## Setting the shortest interatomic distance of BP (zinc blende) by adjustment of biaxial strain in the plane normal to [001]

This memo describes a search for the biaxial strain in the plane normal to [001] at which BP (zinc blende) has a shortest interatomic distance of 1.975 Å, with a tolerance of 0.002 Å. The calculations use PBE in the unnamed plane-wave code. Only the following settings can be evaluated: -1.02, -0.43, 0, +0.57 and +2.36 %.

At 0 %, the initial run gives 1.969 Å. At this stage the result is too low. It is known that stretching a crystal usually moves its atoms apart. The search therefore moves to +2.36 %, where the value is 1.994 Å. From a straight line through the previous two points, the target should be reached at roughly +0.57 %. The next run, at +0.57 %, gives 1.975 Å. The search ends at +0.57 %, where the value is 1.975 Å, within the tolerance of the target.